The task is to find which of 10 crystals that contain phosphorus has a band gap of 0.593 eV, within 0.060 eV. The band gap is calculated for one candidate at a time with PBE in FLEUR MaX-R8.1. Structural relaxation preceded the calculations and was carried out with PBEsol. The table below gives the known mean atomic mass of every candidate.

```
candidate	mean atomic mass (u)
Al2Ga2As3P (Cm)	56
TmP (rock salt)	100
Ga4Sb2AsP (P3m1)	79
GdP (rock salt)	94
Al2In2SbP3 (Amm2)	62
SnP (I4mm)	75
B2PN (P3m1)	17
Al2In4Sb3P3 (P3m1)	81
Al2GaP3 (P3m1)	36
B6P (R-3m)	14
```

For crystals that contain phosphorus, earlier results indicate that the band gap is mostly smaller where the mean atomic mass is higher. This trend is used to select the next candidate. The first candidate is SnP, with a calculated band gap of 0.000 eV. This is below the target, so a crystal with a lower mean atomic mass is taken next: Al2Ga2As3P, with a mean atomic mass of 56 u. It gives 1.078 eV. From the last two results, a linear estimate locates the target at a mean atomic mass of about 65 u. Al2In2SbP3, at 62 u, is the closest candidate left and gives 0.589 eV. The value is within the tolerance of the target, so this is the crystal that was looked for, and three runs were needed.